The aim is to find the pressure that brings the Grüneisen parameter of Au2Bi (cubic Laves) to 3.01, within 0.03. Each run is a PBEsol calculation in VASP 6.6.1. For reference, the available settings are 0, 2, 4 and 6 GPa, and no others.

Starting at 4 GPa, the calculation gives 2.84. The value is below the target, and a single run cannot tell the direction, so we try 0 GPa next. The result is 3.21.

A linear estimate from the last two runs puts the target near 2.2 GPa. The closest setting that can be used is 2 GPa, and it gives 3.01. The result meets the target within the tolerance, which ends the search after three runs.